# Screening the formation energy of crystals of space group Cmmm

The candidates are 9 crystals of space group Cmmm, and the target is a formation energy of −1.91 eV/atom, within 0.06 eV/atom. Calculations with MACE-MPA-0 in MACE 0.3.16 treat them one at a time.

The table below lists the mean nearest-neighbour distance of every candidate, taken from earlier calculations.

```
candidate    mean nearest-neighbour distance (Å)
BaSr2Ru3O9                                 2.155
Ti2NbN3                                    2.121
MoSnS4                                     2.432
TiNbGe2                                    2.621
Mn3Co2NiSi6                                2.378
HfTiO4                                     2.003
ScNi4Pt                                    2.471
LaGaInNi                                   2.684
InSbS4                                     2.531
```

Within crystals of space group Cmmm, those with a larger mean nearest-neighbour distance have mostly shown a higher formation energy in earlier results, and the selection follows this rule.

Calculation starts with InSbS4, whose formation energy comes out at −0.08 eV/atom. The value is too high, which points to a smaller mean nearest-neighbour distance. The next candidate, BaSr2Ru3O9 at 2.155 Å, gives −1.88 eV/atom. This crystal meets the target of −1.91 eV/atom, so the search ends after two runs.